## Finding a crystal with a chosen band gap among crystals that contain cadmium

Among 16 crystals that contain cadmium, we want one whose band gap comes to 2.92 eV, within 0.10 eV. The calculations use HSE06 in VASP, one candidate at a time. Keep in mind that the structures were first relaxed with r2SCAN, and only then were the values calculated with another method.

Here is the mean atomic mass of each candidate, which is already known:

\begin{tabular}{lr}
\hline
candidate & mean atomic mass (u) \\
\hline
Cd2PbS3 (P-3m1) & 88 \\
CdSnSb2 (P-4m2) & 119 \\
CdAg2HgAs2S6 (P1) & 73 \\
Cd2Cu2AsP (P-6m2) & 76 \\
Cd3HgTe2S2 (P3m1) & 107 \\
Cs5Cd2As3 (I4/mmm) & 111 \\
Sc4ZnCdO8 (F-43m) & 35 \\
Mg5CdO6 (P4/mmm) & 27 \\
Cd4Te3Se (P-4m2) & 114 \\
ScAlCd4O7 (P6\_3/mmc) & 49 \\
ZnAl2In2CdO8 (Imm2) & 42 \\
CdHgO2 (R-3m) & 86 \\
AlCd2AgSe4 (I-42m) & 84 \\
HgCdSe2 (Cm) & 118 \\
Cd3Se2S (Cmc2\_1) & 88 \\
Cd4TeSeS2 (Cm) & 90 \\
\hline
\end{tabular}

To choose well, we use what earlier results show for crystals that contain cadmium, namely that a higher mean atomic mass mostly comes with a smaller band gap. First we calculate Cd3HgTe2S2 and get a band gap of 0.51 eV. To bring the value up, we go to a crystal with a lower mean atomic mass: ScAlCd4O7, at 49 u. This gives 1.74 eV. Since the result is too low, the next candidate should have a lower mean atomic mass. We take Mg5CdO6 (27 u) and get 2.99 eV. This is the one we were after, with the target of 2.92 eV met, and the search ends after three runs.